Which of 13 crystals of space group Fm-3m has a density of 6.5 g/cm³, within 0.1 g/cm³? The density is calculated with PBE+U in Quantum ESPRESSO, one candidate at a time.

The candidates are listed below together with their mean atomic mass, which is known beforehand.

| candidate | mean atomic mass (u) |
|---|---|
| Sr2HfTiO6 | 49.76 |
| Sr2ZrTiO6 | 41.03 |
| Sr2TiPbO6 | 52.63 |
| Ca2TiPbO6 | 43.12 |
| Ba2HfTiO6 | 59.70 |
| Ba2ZrTiO6 | 50.97 |
| Sr2TiSnO6 | 43.78 |
| Ba2TiPbO6 | 62.57 |
| TiSnPb2O6 | 67.70 |
| SrTi2PbO6 | 48.65 |
| KLaTi2O6 | 36.97 |
| Ba2TiSnO6 | 53.72 |
| BaSrTi2O6 | 41.67 |

Among crystals of space group Fm-3m, previous calculations indicate that a higher mean atomic mass usually goes with a higher density. This trend informs which candidate to examine next.

The first candidate is Ba2HfTiO6, whose density comes out as 7.1 g/cm³. The result exceeds the target, and the search turns to a lower mean atomic mass. The choice is Ba2TiSnO6, at 53.72 u, which yields 6.4 g/cm³. That matches the target of 6.5 g/cm³, so this crystal is the one being looked for.